## Target density of states near the Fermi level in crystals of space group R3m

Goal: find one of 16 crystals of space group R3m with a density of states near the Fermi level of 0.46 states/eV per atom, within 0.03 states/eV per atom. Candidates are calculated one by one with r2SCAN in VASP 6.6.1.

Earlier calculations give the volume per atom of every candidate. The values are listed below.

```
candidate  volume per atom (Å³)
FeCo3Ni                  10.977
HfTa2WC4                 11.207
RuWC                     11.697
GaIn3Sb4                 33.668
ZrTaSiC                  15.036
CaSiGe                   23.143
ZrNbSiC                  15.107
Ga2PN                    15.658
CdSnAsP                  27.179
NbWSiC                   13.644
TiMoCN                   10.036
MnBiO3                   12.639
SnGeSiC                  18.585
NbVCO                    10.535
Si3C                     14.651
ZrVSiC                   13.918
```

The search relies on a rule for crystals of space group R3m. From earlier results, those with a larger volume per atom mostly show a lower density of states near the Fermi level.

Candidate 1 is Ga2PN, with a result of 0.05 states/eV per atom. The result is below the target. Next is NbVCO, whose volume per atom is smaller, at 10.535 Å³. It gives 0.44 states/eV per atom. This crystal meets the target of 0.46 states/eV per atom. The search ends here.